A target minimum direct gap among crystals that contain tin

Among 11 crystals that contain tin, we look for one with a minimum direct gap of 0.7 eV, to within 0.1 eV. Candidates are calculated one after another with PBE in the unnamed code. From earlier calculations, the volume per atom of every candidate is known. The values are:

```
candidate          structure  volume per atom (Å³)
Sr2TiSnO6             P4/mmm                13.039
Ba2TiSnO6               Amm2                14.043
SrAg4SnO4                 C2                18.285
GeSnC6                 P-42m                 9.576
SnO2                    C2/m                14.549
Hf3Sn3N8                 P-6                17.209
Ge5SnN8                   Pm                13.414
CsSnBr3     cubic perovskite                41.290
ZrSn3O8                   P2                12.452
HfSiGeSnO8                Cm                11.979
CaZr2SnS6             P4/mmm                24.747
```

For crystals that contain tin, earlier results indicate that the minimum direct gap is mostly smaller where the volume per atom is larger. The choice of candidates follows this trend. We start with Hf3Sn3N8. The result is 1.1 eV. The value is above the target. The next candidate, CaZr2SnS6, has a larger volume per atom of 24.747 Å³ and yields 0.7 eV. The result is within the tolerance, so this is the crystal that was looked for.